Which of 13 crystals that contain mercury has a formation energy of -1.935 eV/atom, within 0.040 eV/atom, was determined by calculating the formation energy of the candidates one by one with PBEsol in GPAW 26.7.0. Values of the mean atomic mass, available for all candidates beforehand, are collected below.

```json
[
  {"candidate": "Hg4CI4 (I4/mmm)", "mean atomic mass (u)": 146.89},
  {"candidate": "Hg3BN3 (P4/mmm)", "mean atomic mass (u)": 93.51},
  {"candidate": "HgPbS2 (R-3m)", "mean atomic mass (u)": 117.98},
  {"candidate": "Zn2HgSe3 (I2_12_12_1)", "mean atomic mass (u)": 94.71},
  {"candidate": "GaInHgTe4 (Ama2)", "mean atomic mass (u)": 127.93},
  {"candidate": "Cu2HgSnTe4 (I-4)", "mean atomic mass (u)": 119.60},
  {"candidate": "HgSe (P3_121)", "mean atomic mass (u)": 139.78},
  {"candidate": "Hg3PtTeSe3 (P4/mmm)", "mean atomic mass (u)": 145.17},
  {"candidate": "CuAg3Hg2Sn2Te8 (C2)", "mean atomic mass (u)": 127.91},
  {"candidate": "ZnHgSe2 (R3m)", "mean atomic mass (u)": 105.98},
  {"candidate": "ZnCdHg2Te4 (Pmm2)", "mean atomic mass (u)": 136.17},
  {"candidate": "Mg3Hg3Se2S4 (Cm)", "mean atomic mass (u)": 80.07},
  {"candidate": "Mg6Zn4CdHgO12 (P1)", "mean atomic mass (u)": 38.01}
]
```

The choice of the next candidate was based on earlier results for crystals that contain mercury, according to which a higher mean atomic mass is mostly accompanied by a higher formation energy.

The calculation for HgSe, chosen as the first candidate, yielded -0.139 eV/atom. Since the value exceeded the target, Mg6Zn4CdHgO12, with a lower mean atomic mass of 38.01 u, was calculated next, yielding -1.908 eV/atom. This crystal matches the target of -1.935 eV/atom within the tolerance and was accordingly taken as the result of the search.